This section determines the biaxial strain in the (001) plane for which NbMo3Se8 (Pmm2) attains a density of 7.014 g/cm³, to within 0.010 g/cm³, using r2SCAN+D3(BJ) calculations in VASP. Runs can be carried out only at -2.25, -1.5, -0.75 and 0 %, so the answer has to be found among these settings.

The initial run is made at -1.5 % and gives 6.919 g/cm³. So far the value is too low. Since stretching a crystal usually lowers its density, the next setting should lie on the side that corrects this, and -2.25 % was chosen. It gave 7.008 g/cm³. This result lies close enough to the target, so no further runs are needed.